# Target volume per atom of Zr2HfTiO8 (P2/m): search over biaxial strain in the (001) plane

For Zr2HfTiO8 (P2/m), the biaxial strain in the (001) plane is varied until the volume per atom is 12.22 Å³ within 0.01 Å³. All runs use PBEsol in the unnamed code. Runs are possible only at the following settings: -1, 0, +1 and +2 %.

First run at 0 %: 12.05 Å³. So far the result is too low, and because stretching a crystal usually gives it more volume, the search moves to +1 %: 12.13 Å³. A straight line through the last two runs reaches the target at about +2.1 %. The nearest available setting, +2 %, gives 12.22 Å³. This is within the tolerance. The search is complete after three runs.

The runs, in the order in which they were carried out, are as follows.

| strain (%) | volume per atom (Å³) |
|---|---|
| 0 | 12.05 |
| 1 | 12.13 |
| 2 | 12.22 |